At which pressure does the effective hole mass of AlGa2In3P6 (Pm) come to 0.355 mₑ, within 0.007 mₑ? We answer this with PBEsol calculations in VASP. Runs are available at 0, 1.5, 3 and 6 GPa and at no other setting.

The search begins at 0 GPa, which gives 0.212 mₑ. Because the first run sits at an extreme setting and falls short of the target, every remaining candidate lies on one side of it. The next run uses 1.5 GPa and yields 0.224 mₑ. The last step goes the right way but not far enough, so we continue to 3 GPa. It gives 0.233 mₑ. The step helps but not enough. A run further on, at 6 GPa, returns 0.350 mₑ. The value is close enough to the target, so the search concludes after four runs.